Search over biaxial strain in the (001) plane for Co2Ni2RuSi10 (I4mm). Target volume per atom: 12.914 Å³ ± 0.010 Å³. Method PBEsol, program VASP. The available settings are -2.25, -1.5, -0.75 and 0 %, and no others can be run.

Starting at 0 %: 13.095 Å³. Current result: too high. Because stretching a crystal usually gives it more volume, -0.75 % is the setting to try next. The run gives 13.026 Å³.

A straight line through the last two runs reaches the target near -1.97 %. Nearest available setting -2.25 % gives 12.886 Å³. Next setting -1.5 %, between -2.25 % and -0.75 %. Result: 12.957 Å³. No setting meets the target. -2.25 % and -1.5 % are neighbours, and 12.914 Å³ lies between their results, but neither result is within tolerance. The closest is -2.25 % at 12.886 Å³. A straight line between the two results reaches 12.914 Å³ at about -1.95 %.